Calculations with PBEsol in Quantum ESPRESSO are used to find the pressure that gives K2TeOF4 (Cmcm) a volume per atom of 15.06 Å³, with a tolerance of 0.30 Å³. Runs are available at 0, 5, 10 and 20 GPa and at no intermediate or further settings.

A first run at 0 GPa results in 18.02 Å³. So far the result is too high. From physics, pressure lowers the volume per atom. Accordingly, 5 GPa was run next, and it gave 15.17 Å³. This is sufficiently close to the target of 15.06 Å³, so the search ends after two runs.